# Dependence of the density of GaAlN2 (P3m1) on biaxial strain in the (0001) plane

Calculations with PBE in VASP 6.6.1 locate the biaxial strain in the (0001) plane that brings the density of GaAlN2 (P3m1) to 4.595 g/cm³, within 0.010 g/cm³. Results are available solely for -1.5, -0.75, 0, +0.75 and +1.5 %.

Initially, at -0.75 %, the value is 4.674 g/cm³.

With the current value too high, the search moves to 0 %, because stretching a crystal usually lowers its density. This setting gives 4.623 g/cm³.

By a straight line through the two latest runs, the target lies at about +0.41 %, so +0.75 % is next, giving 4.568 g/cm³.

Between the neighbouring settings 0 % and +0.75 %, the result passes 4.595 g/cm³, but neither setting comes within the tolerance. +0.75 % comes closest, with 4.568 g/cm³. A linear estimate puts the target at about +0.38 %.